The goal is a crystal with an electron affinity of 5.2 eV. A deviation of up to 0.1 eV is accepted. There are 13 films with (001) faces to choose from. We calculate them one by one with PBE in CP2K. These calculations start from structures relaxed beforehand with PBEsol. The table below gives the band gap of every candidate. These values come from earlier calculations.

| candidate | crystal structure | film | band gap (eV) |
|---|---|---|---|
| Al2SiO5(001) | Cmcm | 4.5 Å | 2.80 |
| MgS(001) | – | 10 Å, Mg at the surface | 2.84 |
| HfSe2(001) | P2_1/c | 9.7 Å | 1.00 |
| SnS2(001) | Fd-3m | 10.4 Å | 0.89 |
| ZrSeO(001) | P2_13 | 8.7 Å | 1.46 |
| SnO2(001) | Pa-3 | 7.7 Å | 0.71 |
| PdPtSe2S2(001) | P2_1/c | 5.6 Å | 0.71 |
| CdSnO3(001) | Pnma | 8.2 Å | 0.67 |
| ZrSiO4(001) | I4_1/a | 13.1 Å | 4.08 |
| SiGeO4(001) | P-42_1m | 5.6 Å | 2.86 |
| RbCl(001) | rock salt | 13.1 Å | 4.82 |
| ScNbO4(001) | P2/c | 7.6 Å | 2.77 |
| Ag2CO3(001) | P2_1/m | 14.8 Å | 0.86 |

In earlier results for films with (001) faces, the band gap and the electron affinity mostly move in opposite directions. A larger band gap thus points to a smaller electron affinity. This guides the choice. We start with SnO2(001). The calculated electron affinity is 6.7 eV. The value exceeds the target. A larger band gap is called for. ZrSeO(001) has 1.46 eV and gives 3.1 eV. By a straight line through the last two results, the target needs a band gap of about 1.02 eV. We pick HfSe2(001), whose band gap of 1.00 eV is closest. It gives 4.2 eV. The result is too low. We turn to a smaller band gap and choose Ag2CO3(001) (0.86 eV). It yields 5.4 eV. This lies above the target. We therefore try SnS2(001), whose band gap is larger, at 0.89 eV. Its result is 5.1 eV. SnS2(001) meets the target with 5.1 eV. This took five runs.